# Looking for a target density among crystals of four elements

We are looking for a crystal among 15 crystals of four elements with a density of 3.1 g/cm³, give or take 0.3 g/cm³. Each candidate is calculated in turn with PET-OMat-S in UPET.

We already have the mean atomic mass for each candidate, so we list it here:

```
candidate,structure,mean atomic mass (u)
SiGe2PbS5,Cm,60
Ti3WSi3Ge,Pm,61
AlGaInP3,P3m1,51
ZnBeTeSe,P3m1,70
MgCd2SnS4,P3m1,62
Al2Ga3SbAs4,R3m,68
ScSnSe2I,I-4m2,90
Si5GeP7N,Pm,32
Zr2Hf3TiN6,P2/m,71
Ba2MnCoO6,P-3m1,48
AlInAsN,R3m,58
NbFeSn2O6,Amm2,48
Au3Pd2Si3Sb2,P2/m,113
GeSn4Te4S,R3m,109
Li2YB2C,I4/mmm,23
```

Among crystals of four elements, a higher mean atomic mass has mostly gone together with a higher density in earlier results, which helps guide the choice here. Our first calculation is for ZnBeTeSe. The result is 5.0 g/cm³. The result is above the target, so we move to a lower mean atomic mass and try NbFeSn2O6, at 48 u. It gives 5.8 g/cm³. The result for NbFeSn2O6 moved away from the target, against the rule of thumb, so the mean atomic mass is not all that counts here. We carry on with the search. To bring the value down, we choose a crystal with a lower mean atomic mass, namely Li2YB2C (23 u). The result is 2.9 g/cm³. So this crystal matches within the tolerance, and the search stops here.